Among 14 crystals of space group P3m1, a crystal with a transverse speed of sound of 2.73 km/s, within 0.08 km/s, was sought. Candidates were calculated one after another using PET-OMAD-S in UPET 0.3.1. Values of mean nearest-neighbour distance for each candidate, taken from earlier calculations, were as follows.

\begin{tabular}{lr}
\hline
candidate & mean nearest-neighbour distance (Å) \\
\hline
Zn2CdS3 & 2.348 \\
ScAl2In3N6 & 2.008 \\
HfSiC2 & 1.981 \\
MgCdSeS & 2.516 \\
HfTa2CN2 & 2.199 \\
Be5CdTe3S3 & 2.245 \\
Al3In3As5P & 2.491 \\
CuBSe2 & 2.111 \\
TaNbC2 & 2.215 \\
Cd4TeSe2S & 2.616 \\
Al2GaSb2P & 2.506 \\
WSi3C4 & 1.910 \\
TiW3C2N2 & 2.154 \\
In2PN & 2.268 \\
\hline
\end{tabular}

Candidates were picked using a trend seen in earlier results for crystals of space group P3m1, where those with a larger mean nearest-neighbour distance mostly showed a lower transverse speed of sound. For the first candidate, Zn2CdS3, the calculated transverse speed of sound was 2.44 km/s. The result was below the target, so the next candidate had a smaller mean nearest-neighbour distance. This was In2PN (2.268 Å), which gave 2.51 km/s. A straight line through the last two results gave about 2.017 Å for the mean nearest-neighbour distance at the target. The candidate left closest to this was ScAl2In3N6, at 2.008 Å, and it gave 3.32 km/s. The last two results, joined by a straight line, suggested a mean nearest-neighbour distance of about 2.197 Å. The next run was therefore for HfTa2CN2, at 2.199 Å, and gave 3.07 km/s. The value was too high. The search moved to a larger mean nearest-neighbour distance with Be5CdTe3S3 (2.245 Å), which gave 2.67 km/s. This crystal was within the tolerance of the target, and the search ended after five runs.